The target is a strain normal to the plane of -1.196 % for NaLiIr2O4 (P2/m), within 0.200 %. The setting to vary is biaxial strain in the (010) plane. Each run uses SevenNet-0 in SevenNet. The settings at which a calculation may be performed are restricted to -2.4, -1.2, +1.2 and +2.4 %.

Start at -2.4 %. The result is 1.776 %. So far the result was too high. It is known that a crystal that is stretched in a plane usually gets thinner across it. That pointed to -1.2 % as the next setting. The run gave 0.972 %. Draw a straight line through the last two results. It meets the target near +2.0 %. The closest setting is +2.4 %, which gives -2.716 %. A straight line through the last two runs reaches the target at about +0.9 %. The nearest available setting is +1.2 %. It gives -1.241 %. The target is -1.196 %, and this is within the tolerance. We stop here.